The question in this section is which of 11 crystals of space group Pm has a Debye temperature of 142.2 K, to within 10.0 K. The Debye temperature was calculated one candidate at a time with MACE-MPA-0 in MACE.

The table below lists the volume per atom of each candidate, taken from earlier calculations.

\begin{tabular}{lr}
\hline
candidate & volume per atom (Å³) \\
\hline
CoPd3Si4 & 13.949 \\
TiCo2PtSi4 & 13.480 \\
In3BiAsP & 31.776 \\
Mg2In2HgPb & 25.425 \\
YBiH2O4 & 12.210 \\
SnPbTeS & 32.494 \\
Ga3In5Sb4P4 & 28.822 \\
Al3GaP2N2 & 15.208 \\
HfTa3Si4 & 15.553 \\
Co3NiSiGe & 11.140 \\
Ta4NbCr3C4 & 12.455 \\
\hline
\end{tabular}

The choice of candidates was guided by earlier results for crystals of space group Pm, in which a larger volume per atom is mostly accompanied by a lower Debye temperature.

For the first candidate, TiCo2PtSi4, the Debye temperature is 374.6 K. Since the result is too high, I moved to Ga3In5Sb4P4, whose volume per atom is larger at 28.822 Å³, and this gives 233.4 K. The value is above the target, so the next candidate has a larger volume per atom. This is SnPbTeS (32.494 Å³), which gives 140.2 K. This is within the tolerance, so this crystal is the one that was being looked for.